## Matching a target ionisation energy within a set of films with (101) faces

The task: find, among 12 films with (101) faces, one with an ionisation energy of 7.190 eV, to within 0.100 eV. Each candidate is calculated separately with PBEsol in the unnamed plane-wave code. Each candidate's mean nearest-neighbour distance has been calculated before. The values are listed below.

| candidate | crystal structure | film | mean nearest-neighbour distance (Å) |
|---|---|---|---|
| BeO(101) | P4_2/mnm | 4.6 Å | 1.5217 |
| ZrO2(101) | – | 15 Å, O at the surface | 2.0700 |
| Ba3Sc2O6(101) | I4/mmm | 8.1 Å | 2.1740 |
| Ge3S2O4(101) | – | 7 Å, S at the surface | 1.9476 |
| Zr5S2O8(101) | – | 15 Å, S at the surface | 2.1635 |
| SrAlGaSe4(101) | P4/nbm | 9.6 Å | 2.4500 |
| ScVO4(101) | I4_1/a | 4.4 Å | 1.7531 |
| LaNbO4(101) | I4_1/a | 14.6 Å | 1.9512 |
| GdNbO4(101) | I4_1/a | 14.2 Å | 1.9474 |
| Bi2TeO2(101) | I4/mmm | 11.4 Å | 2.4034 |
| TeO2(101) | P4_12_12 | 4.1 Å | 1.9119 |
| GeO2(101) | rutile | 4.8 Å | 1.7468 |

We use a trend from earlier results. In films with (101) faces, the ionisation energy is mostly lower when the mean nearest-neighbour distance is larger. We start with Zr5S2O8(101). The result is 7.082 eV. The result is below the target. Next: a crystal with a smaller mean nearest-neighbour distance, namely ZrO2(101) (2.0700 Å). Result: 6.817 eV. ZrO2(101) breaks the rule of thumb. Its result moved away from the target. Clearly mean nearest-neighbour distance is not the only factor. We go on. Since the result is too low, we choose a crystal with a smaller mean nearest-neighbour distance. This is LaNbO4(101), at 1.9512 Å. Its result is 5.322 eV. This is further from the target, not closer. So mean nearest-neighbour distance does not explain everything. The search continues after LaNbO4(101). Since the result is too low, we choose a crystal with a smaller mean nearest-neighbour distance. This is BeO(101), at 1.5217 Å. Its result is 7.209 eV. The result is within the tolerance of the target. We have found the crystal.